For LiAl (Fd-3m) I wanted the pressure at which the Fermi velocity reaches 5.331 ×10⁵ m/s, within 0.010 ×10⁵ m/s. I searched for it with LDA calculations in GPAW 26.7.0. The available settings are 0, 2.5, 5 and 7.5 GPa. No runs are possible between or beyond these values.

I began with a run at 0 GPa and got 5.418 ×10⁵ m/s. Starting from the extreme setting gave a result above the target, so there was only one direction left to go. I moved to 2.5 GPa, and the result was 5.332 ×10⁵ m/s. Since this lies within the tolerance, no further runs were needed. The search took two runs in total.